Calculations with GPAW, using PW91+SOC, are performed candidate by candidate in order to find which of 8 crystals of four elements has a density of states near the Fermi level of 0.25 states/eV per atom, within 0.03 states/eV per atom. The calculations start from structures that had been relaxed with PBEsol. Each candidate's mean atomic mass is known from the outset and appears in the table that follows.

| candidate | structure | mean atomic mass (u) |
|---|---|---|
| ZrTaZnIr | P4mm | 132.44 |
| BaNa2BrN | P4/mmm | 55.44 |
| BaNa2IN | P4/mmm | 64.84 |
| Si3Ge3SnC | Amm2 | 54.11 |
| Na2Mg2SeC | Pmm2 | 30.93 |
| ZrTaZnPd | P4mm | 110.99 |
| BaNa2NCl | P4/mmm | 46.55 |
| ZrTaZnPt | P4mm | 133.16 |

Earlier results for crystals of four elements show that those with a higher mean atomic mass mostly have a higher density of states near the Fermi level, and this guides the choice of candidate.

For BaNa2BrN, the first crystal calculated, the density of states near the Fermi level is 0.32 states/eV per atom. This is too high, so a crystal with a lower mean atomic mass is taken next: BaNa2NCl, whose mean atomic mass is 46.55 u. It gives 0.27 states/eV per atom. The target of 0.25 states/eV per atom is matched to within the tolerance, and the search among the crystals stops here.